This search goes through 9 crystals of four elements until one reaches a formation energy of -2.70 eV/atom within 0.09 eV/atom. Calculations use SevenNet-0+D3(BJ) in SevenNet 0.13.0, one candidate at a time.

Known values of the mean atomic mass for the candidates:

```
candidate    structure  mean atomic mass (u)
CsRbBi2F8         P2/m                  65.7
ScPb2BiO6         Amm2                  76.4
AlGaIn2O6          R-3                  42.2
Mg2TiSiO6           R3                  22.1
La2TaAlO7         Cmmm                  54.3
Hg3PIO4          P2_13                  91.5
CaZnCdTe3         P3m1                 100.1
Bi5AsTe5Se4       P3m1                 138.2
Zn5HgSe2S4          Cm                  67.8
```

Among crystals of four elements, a higher mean atomic mass has mostly gone with a higher formation energy in earlier results. The search uses this to pick candidates.

For Hg3PIO4, the first candidate, the calculated formation energy is -1.16 eV/atom. That is too high, so a crystal with a lower mean atomic mass comes next: AlGaIn2O6, with a mean atomic mass of 42.2 u. It gives -2.02 eV/atom. The result is above the target. We move to a lower mean atomic mass and try Mg2TiSiO6 (22.1 u), which gives -2.92 eV/atom. The search ends here without a match. The results so far and the search rule put the wanted crystal at a mean atomic mass between 22.1 u and 42.2 u, but none of the untried candidates falls in that range. The closest result was that of Mg2TiSiO6, at -2.92 eV/atom.